### A worked example: setting the lattice parameter c of Ti3SiC2 (P6_3/mmc) through the pressure

The task is to find the pressure at which Ti3SiC2 (P6_3/mmc) has a lattice parameter c of 17.57 Å, allowing a deviation of 0.01 Å. To do so, we perform calculations with r2SCAN+rVV10 in the unnamed plane-wave code. It should be kept in mind that runs are possible at 0, 1.5, 3 and 6 GPa and at no other settings.

At 0 GPa, the calculated value is 17.66 Å.

Our result is too high, and we use what is known to decide the next step. As pressure usually shortens the lattice parameters, the appropriate setting is 3 GPa. With it we obtain 17.57 Å.

This is within the tolerance of the target, so the search ends here after two runs.